# Matching a wanted minimum direct gap within a set of crystals of space group R3

The question is which of 8 crystals of space group R3 has a minimum direct gap of 2.407 eV, within 0.100 eV. We calculate the minimum direct gap one candidate at a time, with HSEsol in VASP. For the structures themselves we relied on a previous relaxation with r2SCAN. The mean atomic mass is already known for each candidate, as listed below.

| candidate | mean atomic mass (u) |
|---|---|
| Sc2GaInO6 | 37 |
| Mg2GeSnO6 | 34 |
| Mg2HfGeO6 | 40 |
| Sc2GaInSe6 | 75 |
| BaTiFe2O6 | 39 |
| TiCd2SnO6 | 49 |
| Sc2GaInS6 | 47 |
| GaIn3S6 | 61 |

For crystals of space group R3, earlier results suggest that where the mean atomic mass is higher, the minimum direct gap is mostly smaller. That points us toward the next candidate.

1. The first candidate is BaTiFe2O6, and its minimum direct gap comes out as 3.086 eV.
2. Too high. The next candidate, Sc2GaInS6, has a higher mean atomic mass of 47 u and gives 2.457 eV.

This is the crystal we were looking for, and the search ends here.